Which of 12 crystals of three elements reaches a longitudinal speed of sound of 3.16 km/s, within 0.20 km/s? To answer this, the longitudinal speed of sound is calculated with PBEsol in VASP, one candidate after another. The table below gives the volume per atom of the candidates, taken from earlier calculations.

| candidate | structure | volume per atom (Å³) |
|---|---|---|
| ScPO4 | Cmmm | 9.546 |
| Sc2ZnCd | Heusler | 19.674 |
| Ti3GaN4 | Pm-3m | 9.450 |
| Ca3ZnO4 | Cmmm | 12.605 |
| MgHgTe2 | P3m1 | 34.030 |
| Cu2SnBi | P-6m2 | 19.658 |
| ScTaO4 | P2_1 | 10.807 |
| Nb2Al3Ni | P6_3/mmc | 14.587 |
| AlCuRh2 | P4/mmm | 12.812 |
| ZrCuSn2 | P4/nmm | 19.539 |
| NiPdSi2 | Pmm2 | 12.697 |
| Y4In3Cu | Im-3m | 24.451 |

The choice of candidates is guided by earlier results for crystals of three elements, in which the longitudinal speed of sound is mostly lower where the volume per atom is larger.

The search begins with Sc2ZnCd, whose longitudinal speed of sound comes out as 4.85 km/s.

The result is too high, so a candidate with a larger volume per atom is needed, and Y4In3Cu, at 24.451 Å³, gives 4.13 km/s.

The result lies above the target, so the next candidate should have a larger volume per atom. This is MgHgTe2, whose volume per atom is 34.030 Å³, and it yields 3.06 km/s.

This crystal is therefore the one that was sought, and the search ends here.